# Finding the pressure that gives MoSi2 (I4/mmm) a chosen lattice parameter c

We look for the pressure at which the lattice parameter c of MoSi2 (I4/mmm) reaches 7.8543 Å within 0.0030 Å, and answer this with PBE calculations in CP2K 2026.2. Calculations are possible at 0, 1.5, 3, 4.5 and 6 GPa and at no intermediate or further settings.

The first run, at 3 GPa, gives 7.8373 Å.
The current result is too low. It is known that pressure usually shortens the lattice parameters. The search accordingly steps to 0 GPa, where the value becomes 7.8695 Å.
From a linear estimate through the last two runs, the target lies at about 1.4 GPa. The closest setting we can use is 1.5 GPa, which gives 7.8531 Å.
With this value inside the tolerance, no further run is needed.